For Cd2PbF6 (I4/mmm), find the biaxial strain in the (001) plane that gives a volume per atom of 14.85 Å³, to within 0.04 Å³. You compute each setting with PET-MAD-S 1.6 in UPET. You can run the calculation only at -1.5, 0, +1.5 and +3 %.

You start at 0 % and obtain 14.31 Å³.

The current value is too low. From physics we know that stretching a crystal usually gives it more volume, so +1.5 % is the sensible next choice. It yields 14.58 Å³.

From a linear estimate, the target lies at about +3.0 %. You run the nearest setting, +3 %, which gives 14.85 Å³.

The value is within the tolerance, and the search ends after three runs.